**A crystal with a chosen density among crystals of three elements**

Which of 12 crystals of three elements has a density of 6.3 g/cm³, within 0.2 g/cm³? The density is calculated for one candidate at a time with PBEsol in VASP. The table below gives the known mean atomic mass of every candidate.

```
candidate  structure  mean atomic mass (u)
HgCdTe2         R-3m                 142.1
CuAu2Bi      Heusler                 166.6
HfNbN2          P3m1                  74.9
Al2InN3         P3m1                  35.1
AlBiO4        P6_3mc                  50.0
Co8Si7Ge          Cm                  46.3
SrPtSn3         I4mm                 127.8
HfTiO2          R-3m                  64.6
ZrHfS4          Cmmm                  66.3
Sr2Nb2O7      Cmc2_1                  43.0
ZrNi3Si8        C222                  41.0
Ga5InN6         P31m                  45.6
```

Previous work on crystals of three elements shows that their mean atomic masses and densities mostly increase together, which guides the selection. Starting with CuAu2Bi, we obtain a density of 14.7 g/cm³. Since the value exceeds the target, Co8Si7Ge follows, with a lower mean atomic mass of 46.3 u. It yields 6.7 g/cm³. The last two results, joined by a straight line, reach the target at a mean atomic mass of about 40.3 u. Next comes ZrNi3Si8, the closest left at 41.0 u, which gives 5.1 g/cm³. This is too low, so a crystal with a higher mean atomic mass is next: Ga5InN6, with 45.6 u. It gives 6.3 g/cm³. The search stops here, since this crystal meets the requirement. It took four runs.